The target was a transverse speed of sound of 2.814 km/s, within 0.040 km/s, for ZnTe (zinc blende), to be reached by choosing the share of Zn replaced by Be. The calculations were done with PBEsol in VASP. Runs were possible only at 0, 25, 50, 75 and 100 %.

The search began at 25 %, which gave 2.205 km/s.

The value was below the target. With only one run the direction was unknown, so a second run followed at 50 %, giving 2.357 km/s.

This moved toward the target without reaching it, so the search continued in the same direction to 100 %, which gave 2.816 km/s.

That value was close enough to 2.814 km/s, and the search stopped there, having taken three runs.

Between the runs, interpolation gave about 99.8 % as the setting for exactly 2.814 km/s.